The aim is to find the strain along [0001] under uniaxial stress at which LiFeC2O6 (R32) has a volume per atom of 10.21 Å³, within 0.01 Å³. Each run is a PET-OMat-S calculation in UPET 0.3.1. Calculations are limited to -1.5, -0.75, 0, +0.75 and +1.5 %.

The first run, at -0.75 %, gives 10.03 Å³. Because stretching a crystal usually gives it more volume, a value that is too low calls for a move toward 0 %. That run gives 10.09 Å³. From the last two runs, a linear estimate gives roughly +1.50 %. The closest setting that can be used is +1.5 %. It yields 10.21 Å³. This matches the target within tolerance. Three runs in total.